### Screening crystals of the CdI2 type for a prescribed c-axis thermal expansion coefficient at 300 K

This search goes through 10 crystals of the CdI2 type to find a c-axis thermal expansion coefficient at 300 K of 5.7 ×10⁻⁶/K within 0.3 ×10⁻⁶/K. The calculations use PET-OMAD-S in UPET, one candidate at a time. Earlier calculations provide the Debye temperature for every candidate. The following table collects these values.

```
candidate	elastic Debye temperature (K)
Ta2C	374.2
PtRu2	432.5
Ag2F	233.1
IrRu2	525.8
BaGe2	242.8
Ag2O	259.4
SrGe2	254.4
BaSi2	315.6
V2C	587.3
CaGe2	286.6
```

We rely on a trend found in earlier results for crystals of the CdI2 type. A higher Debye temperature there mostly comes with a smaller c-axis thermal expansion coefficient at 300 K. This trend informs which candidate to try.

The search starts with V2C, which gives 2.6 ×10⁻⁶/K. Since the value is too low, PtRu2 is taken next for its lower Debye temperature of 432.5 K. The result is 5.5 ×10⁻⁶/K. This value is within the tolerance. The search ends with this crystal, after two runs.